Aim: find the strain along [0001] under uniaxial stress at which Co3Ge2S2 (R-3m) has a mean nearest-neighbour distance of 2.248 Å, within 0.002 Å. Method: PBEsol, run in VASP. Calculations are limited to -2.4, -1.2, 0, +1.2 and +2.4 %.

Starting at 0 %, the value comes out at 2.238 Å.

So far the result is too low. It is known that stretching a crystal usually moves its atoms apart. The search therefore moves to +2.4 %, which gives 2.248 Å.

The result is within the tolerance. The search is complete after two runs.